On the biaxial strain in the (110) plane required for a given mean nearest-neighbour distance of NaTl (Fd-3m)

The question considered here is which biaxial strain in the (110) plane gives NaTl (Fd-3m) a mean nearest-neighbour distance of 3.2917 Å, to within 0.0006 Å. It is answered with PBE+D4 calculations carried out in CP2K. The set of settings at which calculations were possible is limited to 0, +1, +2 and +3 %.

The first calculation, at +2 %, gives 3.2832 Å. This value is too low. Since a single run does not indicate in which direction to proceed, a second calculation is made at +3 %, which yields 3.2797 Å. The last two results, joined by a straight line, indicate a setting of about −0.4 %. The next run uses the closest available value, 0 %, and gives 3.2919 Å. With this result inside the tolerance, the search is complete after three runs.